### Mg3ZnO4 (P3m1): adjusting biaxial strain in the (11-20) plane to reach a given minimum direct gap

At what biaxial strain in the (11-20) plane does the minimum direct gap of Mg3ZnO4 (P3m1) reach 4.39 eV, within 0.01 eV? We answer this with PBE0 calculations in VASP. All structures were relaxed with PBEsol before these calculations. The settings open to us are limited to -3, -1.5, 0, +1.5 and +3 %.

Starting at 0 %, we obtain 4.66 eV. The value is above the target. With only one point the direction is unclear, so a second run at -1.5 % was made, giving 4.67 eV. Wrong direction: the other side, at +1.5 %, yields 4.53 eV. Drawing a straight line through the last two results suggests about +4.5 %. The nearest setting we can use is +3 %, giving 4.39 eV. That meets the tolerance, and the search finishes after four runs.